# Finding which of the crystals that contain magnesium reach a wanted minimum direct gap

The question is which of 13 crystals that contain magnesium has a minimum direct gap within 0.1 eV of 2.5 eV. Calculations with r2SCAN+D4 in VASP are made for one candidate after another. Each crystal structure had first been relaxed using PBE. The mean atomic mass of each candidate is already known and listed below.

| candidate | mean atomic mass (u) |
|---|---|
| BaMgC2O6 (R-3c) | 28.17 |
| MgZnO2 (R-3m) | 30.42 |
| MgZnO2 (P3m1) | 30.42 |
| Mg5Te2SeS2 (I-4m2) | 51.98 |
| MgCd2Te3 (P3m1) | 105.32 |
| MgGa2O4 (spinel) | 32.54 |
| Mg3Zn5O8 (Pm) | 32.99 |
| MgF2 (Pa-3) | 20.77 |
| MgZn3O4 (Amm2) | 35.56 |
| MgZn4SeS4 (R3m) | 49.30 |
| MgO (zinc blende) | 20.15 |
| Mg3ZnO4 (P3m1) | 25.29 |
| MgZnO2 (Cm) | 30.42 |

Within crystals that contain magnesium, earlier results show a trend. Those whose mean atomic mass is higher mostly have a minimum direct gap that is smaller. This trend guides which candidate is taken next.

The first candidate is Mg3Zn5O8. Its minimum direct gap comes out as 2.0 eV. Being below the target, this calls for a candidate with a lower mean atomic mass. Mg3ZnO4, at 25.29 u, gives 2.6 eV. This value is within the tolerance. The search thus ends after two runs with this crystal.